**Tuning the change in volume per atom of MnWSb2 (P-3m1) by pressure**

The aim is to find the pressure at which MnWSb2 (P-3m1) has a change in volume per atom of -12.8 %, to within 0.5 %. The runs use PBE in GPAW 26.7.0. We can only run the calculations at 1.5, 3, 4.5 and 6 GPa.

Run one is at 4.5 GPa. It gives -6.9 %. Since the value is too high and one run cannot tell the direction, we also run at 3 GPa. The result is -5.5 %. The last step made things worse, so the next setting, 6 GPa, lies on the other side. It gives -12.6 %. The value lies within the tolerance of the target, so no further runs are needed.